## Target volume per atom of AlCuPt2 (P4/mmm): scan over strain along [110] under uniaxial stress

This search looked for the strain along [110] under uniaxial stress at which AlCuPt2 (P4/mmm) had a volume per atom of 13.502 Å³, within 0.010 Å³. All runs used LDA in VASP 6.6.1. Runs were limited to -1.5, 0, +1.5 and +3 %, and the answer was sought among these settings only.

We started at -1.5 %, which gave 13.309 Å³. The result was too low, and it is known that stretching a crystal usually gives it more volume. The search therefore moved to +1.5 %, which gave 13.444 Å³. The last two runs, joined by a straight line, pointed to about +2.8 %. The next run was therefore made at +3 %, the nearest available setting, and gave 13.506 Å³. The value fell within the tolerance around the target of 13.502 Å³, which ended the search.